Using PET-OMAD-S in UPET 0.3.1, we compute the Young's modulus of 15 crystals of four elements one by one until a candidate reaches 129.40 GPa within 10.00 GPa. The following table collects the volume per atom of each candidate as obtained in earlier calculations.

```
candidate           volume per atom (Å³)
Cu2AuPdSn2 (I4mm)                 16.966
Ga2CuPSe2 (I-4m2)                 20.979
HfTiSiGe (Pmm2)                   16.412
Ti3VSi3Ge (Pm)                    14.187
ScCdPS (R3m)                      24.947
HfMo2CN2 (P3m1)                   10.522
Sn2Pb6TeSe7 (Pm)                  28.545
ZrSiGeC (R3m)                     18.327
ZrTi2WN2 (Amm2)                   12.826
Si2Ge3SnC6 (Cm)                   11.997
MgCd2TeS2 (P3m1)                  27.034
GePbTeSe (R3m)                    27.253
V2CuBiO7 (C2)                     13.296
Cs2AgSbI6 (P4/mmm)                42.124
CdSnTeSe (P3m1)                   32.924
```

The choice of candidates follows a trend seen in earlier results for crystals of four elements. In these, a larger volume per atom usually comes with a lower Young's modulus.

Our first calculation, for GePbTeSe, gives 57.44 GPa.

To bring the value up, we move to Ga2CuPSe2, which has a smaller volume per atom (20.979 Å³). Its result is 86.82 GPa.

A linear estimate from the last two results places the target near a volume per atom of 11.886 Å³. The nearest remaining candidate, Si2Ge3SnC6 with 11.997 Å³, yields 316.79 GPa.

From a straight line through the two most recent results, the target corresponds to a volume per atom of about 19.316 Å³. The closest remaining crystal is ZrSiGeC (18.327 Å³), with a result of 57.49 GPa.

A straight line through the last two results puts the target at a volume per atom of about 16.572 Å³. Of the remaining candidates, HfTiSiGe comes closest (16.412 Å³) and gives 124.97 GPa.

The crystal thus meets the target of 129.40 GPa, and no further candidate is needed.